Among 8 crystals of space group P6_3/mmc that contain nitrogen, the crystal with a longitudinal speed of sound of 5.509 km/s, within 0.200 km/s, was searched for by calculating candidates individually with PET-OMAD-S in UPET 0.3.1.

For reference, the previously calculated mean nearest-neighbour distance of each candidate is given in the table.

| candidate | mean nearest-neighbour distance (Å) |
|---|---|
| GaSn2N | 2.5889 |
| Hf2SN2 | 2.2345 |
| Hf4AlN3 | 2.3187 |
| MoN2 | 1.6033 |
| AlW2N | 2.3144 |
| WN2 | 1.6241 |
| Li3N | 2.0400 |
| AlSn2N | 2.5666 |

Among crystals of space group P6_3/mmc that contain nitrogen, earlier results show that a larger mean nearest-neighbour distance generally goes with a lower longitudinal speed of sound. This trend guided the choice of candidates.

The first candidate, GaSn2N, gave a longitudinal speed of sound of 3.508 km/s. Since the value was too low, Hf2SN2 was calculated next, its mean nearest-neighbour distance of 2.2345 Å being smaller. The result was 5.263 km/s. The result lies below the target. The next candidate, Li3N, has a smaller mean nearest-neighbour distance (2.0400 Å) and gave 8.987 km/s. On the basis of the results obtained so far and the rule that guided the search, the sought crystal should have a mean nearest-neighbour distance between 2.0400 Å and 2.2345 Å. None of the untried candidates falls within this range. The closest value found was that of Hf2SN2, at 5.263 km/s.